Which pressure gives AlAuO2 (R-3m) the desired density

Target: a density of 9.806 g/cm³ for AlAuO2 (R-3m), within 0.020 g/cm³. Setting: pressure. Method: PBE+D3 in CP2K 2026.2. Calculations are available only at 0, 1.5, 3 and 6 GPa.

At 0 GPa, the result is 9.604 g/cm³. The value so far is too low. Since pressure raises the density, the next run uses 1.5 GPa. It gives 9.703 g/cm³.

A straight line through the last two runs reaches the target at about 3.1 GPa. The nearest available setting is 3 GPa. It gives 9.798 g/cm³. It matches the target of 9.806 g/cm³ within the tolerance. No further runs are needed.